Goal: find which of 15 crystals that contain calcium has a Debye temperature of 398 K, within 10 K. We calculate the Debye temperature one candidate at a time with PET-MAD-S 1.6+D3(BJ) in UPET 0.3.1. Below is the volume per atom per candidate, as found in earlier calculations.

| candidate | volume per atom (Å³) |
|---|---|
| Ca4Se3S (Pm-3m) | 24.97 |
| Rb2Ca2BrCl5 (Cmmm) | 31.34 |
| CaCu2SiSeS3 (Cm) | 19.79 |
| CsRb4Ca2As3 (I4/mmm) | 35.80 |
| Ba3CaH8 (Pm-3m) | 18.36 |
| SrCa2AsN (P4/mmm) | 22.59 |
| Ca2SeS (P4/mmm) | 24.23 |
| CaAlPO (P6_3mc) | 17.22 |
| CaSe (rock salt) | 25.72 |
| CaAlBiO (P6_3mc) | 21.96 |
| Ca2AgSb (Heusler) | 26.06 |
| CaS (rock salt) | 22.79 |
| CaAlSbO (P6_3mc) | 20.95 |
| BaSrCa2N2Cl2 (R3m) | 21.62 |
| Ba3CaCl8 (Pm-3m) | 30.37 |

For crystals that contain calcium, past results show volume per atom and Debye temperature mostly moving in opposite directions: a larger volume per atom, a lower Debye temperature. That steers the search.

We started with Ca4Se3S. Its Debye temperature comes out at 362 K.

That falls short. Trying a smaller volume per atom with SrCa2AsN (22.59 Å³) gives 420 K.

Going by a linear estimate, the target sits at a volume per atom of about 23.49 Å³. We ran CaS (22.79 Å³), the closest left, and got 468 K.

Not what the rule of thumb predicted: CaS is further off. Volume per atom isn't everything here. On to the next. Since the value exceeds the target, the next candidate is Ca2SeS, whose volume per atom is larger at 24.23 Å³. Its result is 394 K.

That matches 398 K within the tolerance, so this is our crystal.